The task is to find which of 10 crystals that contain tantalum has a formation energy of −0.55 eV/atom, within 0.10 eV/atom. The formation energy is calculated for one candidate at a time with PBEsol in ABINIT 10.8.3. The candidates and their known values of the mean atomic mass are listed below.

| candidate | mean atomic mass (u) |
|---|---|
| Li2TaNbO6 (R3) | 38 |
| Cs2TaNbO6 (Fm-3m) | 64 |
| KLiTaNbO6 (C2) | 42 |
| TiTaWC3 (P3m1) | 75 |
| TaNbO5 (P2/m) | 51 |
| TaNbW2 (F-43m) | 160 |
| TaNbW2 (Pmmm) | 160 |
| HfTaC (P3m1) | 124 |
| TiTa3C4 (P4/mmm) | 80 |
| Ta3NbC4 (I4/mmm) | 85 |

In earlier work on crystals that contain tantalum, crystals with a higher mean atomic mass have mostly shown a higher formation energy. The next candidate is chosen with this in mind.

1. First, Ta3NbC4 was calculated, giving −0.68 eV/atom.
2. As the value is too low, the search moved to a higher mean atomic mass, choosing HfTaC (124 u). The calculation gave −0.65 eV/atom.

This identifies the crystal in question, and no further candidates were examined.